A crystal with a surface energy of 0.551 J/m², within a tolerance of 0.040 J/m², is sought among 14 films that contain magnesium. Calculations are performed one crystal at a time, with PBE in VASP 6.6.1. The table below lists the mean nearest-neighbour distance of the candidates, as determined in earlier calculations.

| candidate | crystal structure | film | mean nearest-neighbour distance (Å) |
|---|---|---|---|
| MgPb2Te2Se(110) | I4mm | 6.3 Å | 2.854 |
| Mg5Te2S3(100) | I-4m2 | 6.4 Å | 2.519 |
| MgSiN2(110) | I-42d | 6.5 Å | 1.785 |
| MgGeP2(110) | I-42d | 4.1 Å | 2.298 |
| MgPtO2(11-20) | R-3m | 4.5 Å | 1.952 |
| Mg3CdO4(010) | Cm | 6.7 Å | 1.961 |
| CaMg(11-20) | R-3m | 11.1 Å | 3.374 |
| MgTe(11-20) | wurtzite | 13.8 Å | 2.776 |
| YMgTl(10-10) | P-62m | 6.5 Å | 2.989 |
| MgZnCdO3(11-20) | P3m1 | 5.0 Å | 1.951 |
| MgZnCd2Te4(010) | Cm | 9.2 Å | 2.726 |
| MgZnO2(100) | Ama2 | 4.9 Å | 1.937 |
| MgMnS2(010) | Cm | 5.5 Å | 2.393 |
| Li2MgCd(110) | Heusler | 7.1 Å | 2.844 |

For films that contain magnesium, earlier results indicate that the surface energy is mostly lower where the mean nearest-neighbour distance is larger. The candidates are chosen on this basis.

A first calculation for MgZnCdO3(11-20) gave a surface energy of 0.864 J/m².

Since the value was above the target, MgGeP2(110) was tried next, with a larger mean nearest-neighbour distance of 2.298 Å. The result was 0.577 J/m².

This is within the tolerance of the target, so this crystal is the one sought, and the search was ended after two runs.